Screening crystals that contain chlorine by their band gap

The task is to find, among 11 crystals that contain chlorine, one with a band gap of 2.8 eV (within 0.1 eV). Candidates are calculated one by one using B3LYP in VASP 6.6.1. The geometries used here had been relaxed with PBE first.

The mean atomic mass of every candidate is already known and listed below.

```
candidate   structure  mean atomic mass (u)
LaYCl6            P-6                 55.06
CuAgCl2        P4/mmm                 60.58
Ag4BrCl3        Pm-3m                 77.22
NaAg4Cl5         C2/m                 63.17
Ag4Br3Cl        Pm-3m                 88.33
RbTl5BrCl5       Pmmm                113.71
LiAg4Cl5         C2/m                 61.57
K2BrCl         P4/mmm                 48.39
Ag2BrCl         Fd-3m                 82.77
AgCl        rock salt                 71.66
MgZnCl4          Cmmm                 38.58
```

Earlier results for crystals that contain chlorine show that those with a higher mean atomic mass mostly have a smaller band gap. We use this to choose the next candidate.

The first candidate is K2BrCl. Its band gap comes out at 6.1 eV. The result is too high. We move to Ag4Br3Cl, whose mean atomic mass is higher at 88.33 u, and get 2.3 eV. By a linear estimate, the target needs a mean atomic mass of about 83.07 u. Among the remaining crystals, Ag2BrCl is closest at 82.77 u. Its result is 2.5 eV. Drawing a straight line through the last two results, the target should lie near a mean atomic mass of 74.43 u. The closest remaining candidate is AgCl (71.66 u), which gave 2.8 eV. That matches 2.8 eV within the tolerance, so this is our crystal.